Using PET-OMat-S in UPET 0.3.1, I searched for the pressure at which ZnCu2PbSe4 (I-4) has a mean nearest-neighbour distance of 2.44 Å, to within 0.01 Å. The available runs cover 0, 2, 4 and 6 GPa and nothing in between.

Starting at 0 GPa, I obtain 2.47 Å. At this point the value was too high, and it is known that pressure usually brings the atoms closer together. Following that, I tried 2 GPa, which gave 2.44 Å. This lies close enough to the target of 2.44 Å, and I stopped after two runs.